For 11 crystals of space group I4/mmm, the aim was to find one with an elastic constant C11 of 339 GPa, within 10 GPa. The elastic constant C11 was obtained one candidate at a time, with MACE-MPA-0 in MACE 0.3.16.

The table below gives the volume per atom for each candidate, as obtained in earlier calculations.

| candidate | volume per atom (Å³) |
|---|---|
| Co3Ag | 12.7 |
| Hf4VC5 | 12.0 |
| HfTi2N3 | 10.4 |
| K2SrSb2O7 | 15.0 |
| CuPt8 | 15.3 |
| LaY3P4 | 24.0 |
| TiMn4Al8 | 14.2 |
| Zr2Hf3N5 | 11.9 |
| Ti3Nb2N5 | 10.1 |
| Sr8Sb4H2O | 29.0 |
| ZnCd4O5 | 13.0 |

For crystals of space group I4/mmm, a larger volume per atom has been found in earlier results to go mostly with a lower elastic constant C11. The choice was guided by this.

1. First, LaY3P4 was calculated, with a result of 188 GPa.
2. To bring the result up, CuPt8 was taken next, as its volume per atom of 15.3 Å³ is smaller. It gave 340 GPa.

The tolerance is met, so this is the crystal that was being looked for.